This entry records a search among 10 crystals of space group P2_1/c for a minimum direct gap of 3.071 eV, within 0.060 eV. I run HSE06@PBE in GPAW 26.7.0 for one candidate at a time. The crystal structures were relaxed beforehand with rev-vdW-DF2, not with the method used here.

The mean atomic mass is already known for every candidate and is listed below.

```
candidate  mean atomic mass (u)
PdPtS4                     71.6
Ge3Cl8                     45.6
Ge5O6                      41.7
SiSn2S4                    56.2
LiH2NO3                    10.1
GePbS3                     75.2
MoO3                       36.0
Sn5O6                      62.7
PdPtSe4                   102.9
Sb2O3                      58.3
```

Among crystals of space group P2_1/c, a higher mean atomic mass has mostly gone with a smaller minimum direct gap in earlier results, so I let that guide which candidate to try. Starting with PdPtSe4, I obtain a minimum direct gap of 1.281 eV. To bring the value up I go to a lower mean atomic mass: SiSn2S4 at 56.2 u gives 2.574 eV. Going by a straight line through the last two results, the target lies near a mean atomic mass of 38.2 u. The closest remaining candidate is MoO3, at 36.0 u, which gives 3.192 eV. Drawing a straight line through the two most recent results, the target corresponds to a mean atomic mass of roughly 40.0 u. Of the candidates left, Ge5O6 (41.7 u) is nearest, and its result is 3.044 eV. This crystal meets the target within the tolerance, and I stopped after four runs.